Locating the biaxial strain in the (0001) plane at which TiSn2Se3S3 (P3m1) attains a prescribed mean nearest-neighbour distance

This section follows a search for the biaxial strain in the (0001) plane that gives TiSn2Se3S3 (P3m1) a mean nearest-neighbour distance of 2.587 Å, within 0.001 Å, the mean nearest-neighbour distance being calculated with PET-OMat-S+D3(BJ) in UPET. The search is confined to the settings 0, +0.8, +1.6 and +2.4 %, since these are the only ones at which a run can be made.

The first run, at 0 %, gives 2.581 Å. It is known that stretching a crystal usually moves its atoms apart. With the current value too low, this fixes the side on which the search must continue, and the run with +1.6 % returned 2.596 Å.

The last two runs, joined by a straight line, suggest that the target is reached at about +0.64 %. We therefore take +0.8 %, the nearest setting, and obtain 2.588 Å. The run at +0.8 % gives 2.588 Å, which lies within the tolerance, so +0.8 % is the answer.